**Tuning the lattice parameter b of InBSbN (Cm) by pressure**

The aim here is a lattice parameter b of 5.5208 Å for InBSbN (Cm), accurate to 0.0080 Å, and the setting to vary is the pressure. All runs use LDA in SIESTA 5.4.2. We should keep in mind that runs can only be made at the following settings: 0, 0.5, 1 and 1.5 GPa.

Starting at 0 GPa, we find 5.6372 Å. The value so far is too high. Since pressure usually shortens the lattice parameters, the next setting should lie on the side this indicates, and so we take 1 GPa, which gives 5.5221 Å. That lies within the tolerance of the target, so the search ends here.